## Finding the right share of O replaced by Cl for a chosen lattice parameter b in Si3GeO8 (Pmmm)

For Si3GeO8 (Pmmm), the aim is a lattice parameter b of 6.10 Å, within 0.08 Å. The question is what share of O replaced by Cl gets there, and PET-OMat-S calculations in UPET 0.3.1 answer it. Not every setting is open to calculation. Runs can be carried out at 0, 4.17, 6.25 and 12.5 % only.

The first run, at 4.17 %, gives 6.26 Å.

With the value too high and no direction yet known, the next calculation goes to 12.5 %. It returns 8.10 Å.

Moving that way only made things worse. On the other side, at 0 %, the value is 6.07 Å.

That meets the target within the tolerance, so no further runs are needed.

Strictly, interpolation between the runs suggests 6.10 Å is hit at about 0.66 %.